At which biaxial strain in the (10-10) plane does the volume per atom of Tl2Ni3S2 (R-3m) reach 16.227 Å³? We allow a tolerance of 0.040 Å³ and find the answer with PET-OMAD-S calculations in UPET. Only the following settings are open to us for calculations: -3, -1.5, 0, +1.5 and +3 %. Any answer must come from one of these.

As a starting point we choose 0 %, and the calculation gives 16.582 Å³. The value so far is too high. We know that stretching a crystal usually gives it more volume, so the next setting should lie on the side this points to. We try −1.5 %, which gives 16.330 Å³. The value moved toward the target without reaching it. The next run goes further, to −3 %, and gives 16.111 Å³. The search ends without a matching setting. The target of 16.227 Å³ lies between the results for −3 % and −1.5 %, which are neighbouring settings, but neither result is within the tolerance. The closer of the two is −1.5 %, with 16.330 Å³. A straight line between the two results would reach the target at about −2.2 %.